Let's find, for NiAu3 (Cu3Au type), the pressure at which the volume per atom is 15.499 Å³, allowing 0.030 Å³ either way. The calculations are done with PBEsol in GPAW 26.7.0. Here the choice is fixed in advance: a run is possible at 0, 2, 4, 6 and 8 GPa and at no other setting.

We start at 0 GPa and get 15.652 Å³.

So far the result is too high. We know that pressure lowers the volume per atom. That points us to 2 GPa, which comes out at 15.486 Å³.

So we are within the tolerance of the target and can stop here.

If we interpolate between the runs, we'd hit exactly 15.499 Å³ at roughly 1.84 GPa.